Aim: the biaxial strain in the (100) plane that brings the density of Al8Cu3Pt (C222) to 5.71 g/cm³, within 0.01 g/cm³. Method: PET-OMAD-S in UPET. I can run the calculations only at the following settings: -3, -2, -1 and 0 %.

I start at 0 %. The result is 5.60 g/cm³.

The result so far is too low. Since stretching a crystal usually lowers its density, I move to -2 %, which gives 5.71 g/cm³.

The result lies within the tolerance. I end the search after two runs.